# Exercise: screening crystals that contain tellurium for a chosen minimum direct gap

Using PBEsol in GPAW, I calculate the minimum direct gap of 10 crystals that contain tellurium one by one until one comes to 0.436 eV, within 0.040 eV. The table below lists the formation energy of each candidate, taken from earlier calculations.

```
candidate      structure  formation energy (eV/atom)
KLiHgTe2           I-4m2                      -0.740
Mg2Zn2Te3S            Cm                      -0.689
Mg6Te5Se            P3m1                      -0.873
Na5AgTe3           P-62m                      -0.627
Ge3SnTe2Se2           Cm                      -0.210
Mg2ZnHgTe4            Cm                      -0.532
SnPb4Te5            C2/m                      -0.347
Cd4TeSe3           P-43m                      -0.508
Ge3Te2Se            C2/m                      -0.137
ZnTe         zinc blende                      -0.403
```

Among crystals that contain tellurium, earlier results show that a higher formation energy mostly comes with a smaller minimum direct gap. So I use the formation energy to decide which candidate to try.

The first candidate is Ge3Te2Se, and its minimum direct gap comes out as 0.148 eV. I need a higher value, so I go to a crystal with a lower formation energy. For Ge3SnTe2Se2, with -0.210 eV/atom, I get 0.352 eV. Since the value is too low, I move to SnPb4Te5, whose formation energy is lower at -0.347 eV/atom. The result is 0.409 eV. That fits 0.436 eV within the tolerance, and the search ends after three runs.